The band gap is to be calculated with PBE in the unnamed code, one crystal at a time, until one of 13 crystals that contain oxygen is found with a value of 2.476 eV, within 0.100 eV. For each candidate, the table lists the formation energy obtained in earlier calculations.

| candidate | formation energy (eV/atom) |
|---|---|
| MgZn2O3 (P2_1/m) | -1.7438 |
| Sr2HfTiO6 (Amm2) | -3.2079 |
| ZnCuO2 (C2/m) | -0.7969 |
| Sr2NbBiO6 (Amm2) | -2.4194 |
| SrHfO3 (I4/mcm) | -3.3236 |
| LaTiO3 (cubic perovskite) | -3.1670 |
| Cd3CuO4 (C2/m) | -0.7806 |
| Ba4Zr5SnO15 (Cmmm) | -3.0879 |
| Lu2ScAlO6 (P-6m2) | -3.3387 |
| ScBiO3 (R3c) | -2.3426 |
| BaLaCu2O6 (P4/mmm) | -1.6543 |
| NbAsO4 (Pnna) | -2.0054 |
| Lu2Si3N4O3 (P-42_1m) | -2.0024 |

A guide for the search comes from earlier results for crystals that contain oxygen. Within this group, a higher formation energy mostly goes with a smaller band gap.

1. The first candidate is SrHfO3, with a band gap of 4.116 eV.
2. Because the last result exceeds the target, ScBiO3 is taken next for its higher formation energy of -2.3426 eV/atom. Its result is 3.120 eV.
3. Joining the last two results by a straight line gives a formation energy of roughly -1.7083 eV/atom for the target. The nearest candidate left is MgZn2O3 (-1.7438 eV/atom), and it gives 1.708 eV.
4. A linear estimate from the last two results places the target near a formation energy of -2.0695 eV/atom. The closest remaining candidate is NbAsO4, with -2.0054 eV/atom, which yields 2.473 eV.

This crystal is the one that was looked for, so the search ends here.